The minimum direct gap of Si (P6_3/mmc) as a function of the strain along [0001] under uniaxial stress

Our aim is a minimum direct gap of 1.51 eV for Si (P6_3/mmc), within 0.01 eV, by choosing the strain along [0001] under uniaxial stress. We find the right setting through r2SCAN calculations done with GPAW. The settings open to us are limited to 0, +0.8, +1.6 and +2.4 %, so only these can be considered.

A first run at +2.4 % gives a value of 1.58 eV. Too high at the first, end-of-range setting. That leaves settings on one side only. The next, +0.8 %, gives 1.43 eV. Fitting a straight line to the last two points, we expect the target at roughly +1.65 %. The closest available choice, +1.6 %, yields 1.51 eV. This value is close enough to the target, so the search is finished.

Let us collect the runs from this section in one table, keeping the order in which they were done.

```
strain (%)  minimum direct gap (eV)
2.4                            1.58
0.8                            1.43
1.6                            1.51
```